The 12 crystals of three elements are searched for a lattice thermal conductivity at 300 K of 11.92 W/(m K), within 0.80 W/(m K), by calculating one candidate at a time with PET-OMat-S+D3(BJ) in UPET. Values of Debye temperature for the candidates, taken from earlier calculations:

| candidate | structure | elastic Debye temperature (K) |
|---|---|---|
| Al7Sb3As4 | R3m | 323.6 |
| GaInP2 | P3m1 | 336.2 |
| Ca6GeO8 | Fm-3m | 620.9 |
| Zn2TeSe | I-42d | 235.5 |
| LaScO3 | P-6m2 | 370.3 |
| CsZnP | P-6m2 | 234.1 |
| Mg3HgSe4 | P-43m | 192.9 |
| LiZnP | half-Heusler | 540.0 |
| RbCdP | P4/nmm | 210.5 |
| Zn2BeS3 | P3m1 | 412.9 |
| Zn2HgS3 | R3m | 261.3 |
| LiZnAs | half-Heusler | 408.2 |

In earlier results for crystals of three elements, the lattice thermal conductivity at 300 K is mostly higher where the Debye temperature is higher. Candidates are chosen accordingly. LaScO3 comes first and gives 8.69 W/(m K). Too low. Next is LiZnAs, whose Debye temperature is higher at 408.2 K, giving 8.08 W/(m K). LiZnAs moved the result away from the target, so the Debye temperature is not the only factor. The search continues. To bring the value up, LiZnP with a higher Debye temperature (540.0 K) is calculated next: 12.46 W/(m K). With the result inside the tolerance of the target, this crystal is the one sought. The search took three runs.